Finding a crystal with a given minimum direct gap among crystals that contain arsenic

We had 14 crystals that contain arsenic and wanted one with a minimum direct gap of 4.11 eV, give or take 0.10 eV. Each candidate took its own HSE06 calculation in VASP, one after the other. All the crystal structures had been relaxed beforehand with PBEsol, and those were the structures the calculations used. The table below gave the mean atomic mass of each candidate, known before the search started.

\begin{tabular}{lr}
\hline
candidate & mean atomic mass (u) \\
\hline
Al2GaAs2P (Imm2) & 51 \\
In5As2P3 (Cm) & 82 \\
In7As6P (R3) & 92 \\
Ca6As2Br3Cl3 (Pmmm) & 53 \\
Al5As2P3 (R3m) & 38 \\
PbSbAsO6 (P312) & 56 \\
In6As5P (P3m1) & 91 \\
Na3As2PBr2 (Fmm2) & 51 \\
NiAs2 (C2/c) & 70 \\
KAsF6 (R-3) & 29 \\
VZn2AsO7 (C2/m) & 34 \\
Al4Ga2SbAs5 (P3m1) & 62 \\
BAs (zinc blende) & 43 \\
Al3In2As3P2 (R3m) & 60 \\
\hline
\end{tabular}

Among crystals that contain arsenic, earlier results showed a higher mean atomic mass mostly going with a smaller minimum direct gap, and that guided which candidate we picked.

Our first calculation was for NiAs2 and gave a minimum direct gap of 1.69 eV. With the result below the target, we chose BAs, which had a lower mean atomic mass at 43 u, and got 4.15 eV. So this was the crystal we had been looking for.